## Which of the crystals of space group Im-3m that contain arsenic reaches a chosen density

Which of 12 crystals of space group Im-3m that contain arsenic has a density of 3.848 g/cm³, within 0.200 g/cm³? We calculate the density with PBE in VASP, one candidate at a time. For every candidate the mean atomic mass is already known. The table gives it.

```
candidate	mean atomic mass (u)
Pt4As	171.0
Al4As	36.6
As4S	66.3
GaAs4	73.9
As4Te3	97.5
GaIn3As4	89.2
Si6As	34.8
Si5As3	45.6
Sc3As	52.4
Ca3As	48.8
Si3As	39.8
HfAs3	100.8
```

Earlier calculations on crystals of space group Im-3m that contain arsenic reveal a trend: the crystals with a higher mean atomic mass mostly show a higher density as well. The search follows this trend. We begin with Al4As, which gives 2.813 g/cm³. We are below the target and move to Ca3As, whose mean atomic mass of 48.8 u is higher. This gives 2.323 g/cm³. The result for Ca3As moves away from the target, against the rule of thumb, so the mean atomic mass is not all that counts. We continue the search. We are below the target and move to As4S, whose mean atomic mass of 66.3 u is higher. This gives 5.098 g/cm³. The last two results, joined by a straight line, point to a mean atomic mass of about 58.4 u. Of the candidates left, Sc3As (52.4 u) comes closest, and its calculation returns 3.676 g/cm³. This is the crystal the search looks for, and the search ends after four runs.